Which of 11 films that contain aluminium has a net spin moment per atom of 0.241 μB, within 0.030 μB? We answer this by calculating the net spin moment per atom of one candidate after another with PBEsol in SIESTA.

Values of density of states near the Fermi level for all candidates, known from earlier calculations, are collected in the table below.

| candidate | crystal structure | film | DOS within 0.2 eV of the Fermi level (states/eV per atom) |
|---|---|---|---|
| AlNiRu(001) | Cmcm | 3.8 Å | 1.160 |
| Mn2AlInGe2(001) | – | 12 Å, In at the surface | 0.494 |
| Al6Co4Ni5Ru5(110) | – | 10 Å, Co at the surface | 0.935 |
| Al2CoAg(110) | P4mm | 9.0 Å | 0.660 |
| AlFeCoNi(110) | P4mm | 8.1 Å | 0.574 |
| MnAlNi2(110) | Heusler | 6.1 Å | 0.622 |
| AlCoCu(110) | half-Heusler | 7.7 Å | 0.845 |
| Al2CoRu2(001) | – | 14 Å, Co at the surface | 0.764 |
| Al4FeCo(001) | – | 13 Å, Fe at the surface | 0.758 |
| MgMn2AlGe2(001) | – | 12 Å, Mg at the surface | 0.403 |
| Ti6AlPb(0001) | – | 10 Å, Al at the surface | 1.346 |

The choice of candidates follows a trend from earlier results for films that contain aluminium: a higher density of states near the Fermi level mostly comes with a smaller net spin moment per atom. MnAlNi2(110) is calculated first and gives a net spin moment per atom of 1.013 μB. To lower the result, we select Ti6AlPb(0001), with a higher density of states near the Fermi level of 1.346 states/eV per atom. Its value is 0.246 μB. This crystal meets the target, and no further candidates are examined.